At which biaxial strain in the (10-10) plane does the effective hole mass of SiC (wurtzite) come to 0.670 mₑ, to within 0.006 mₑ? Calculations with PBEsol in VASP are used to find out. Runs are limited to -1.2, 0, +1.2 and +2.4 %.

A first calculation at 0 % yields 0.725 mₑ.

The value is too high, and the direction of change is not yet known, so a second run is made at +1.2 %, giving 0.668 mₑ.

This meets the target of 0.670 mₑ within the tolerance, and the search stops here.